Here we search for one setting. What thickness of a film with (111) faces brings the mean nearest-neighbour distance of Cu (fcc) to 2.556 Å? We accept any result within 0.001 Å. The runs use MACE with MACE-MPA-0. Runs are possible at 4.2, 8.4, 12.6 and 16.8 Å, and at no other setting.

We start at 16.8 Å. The result is 2.565 Å. We started at the extreme setting. The value was too high. So we can only move in one direction, and 8.4 Å comes next. It gives 2.556 Å. This is close enough to the target of 2.556 Å. We stop here.